# Screening films with (111) faces for a given surface energy

Among 14 films with (111) faces, which has a surface energy of 1.38 J/m², within 0.09 J/m²? To find out, we calculated the surface energy of one candidate at a time with PBEsol in the unnamed plane-wave code. The following table lists the mean nearest-neighbour distance of each candidate, taken from earlier calculations.

| candidate | crystal structure | film | mean nearest-neighbour distance (Å) |
|---|---|---|---|
| YSn3(111) | Cu3Au type | 8.1 Å | 3.176 |
| AlFe3(111) | Cu3Au type | 10.4 Å | 2.485 |
| VIr3(111) | Cu3Au type | 4.4 Å | 2.491 |
| In8Ag3Au(111) | Pm-3m | 7.6 Å | 2.806 |
| ScAl3(111) | Cu3Au type | 7.1 Å | 2.832 |
| HfRh3(111) | Cu3Au type | 4.5 Å | 2.637 |
| W(111) | bcc | 22.8 Å | 2.664 |
| PdTe2(111) | Pa-3 | 3.8 Å | 2.835 |
| Co(111) | Fd-3m | 5.6 Å | 2.319 |
| MnBe3(111) | Cu3Au type | 7.4 Å | 2.185 |
| TmMg3(111) | Cu3Au type | 5.4 Å | 3.209 |
| Sn(111) | fcc | 8.4 Å | 3.159 |
| Fe3Pt(111) | Cu3Au type | 6.4 Å | 2.577 |
| Ni3Cu(111) | Cu3Au type | 4.0 Å | 2.396 |

In earlier results for films with (111) faces, the mean nearest-neighbour distance and the surface energy mostly move in opposite directions, so that a larger mean nearest-neighbour distance goes with a lower surface energy. We use this to pick candidates.

1. Starting with HfRh3(111), we obtain a surface energy of 2.42 J/m².
2. Too high a value calls for a larger mean nearest-neighbour distance. The next candidate is ScAl3(111), at 2.832 Å, and it gives 1.42 J/m².

This crystal is the one we were looking for, and the search ends here.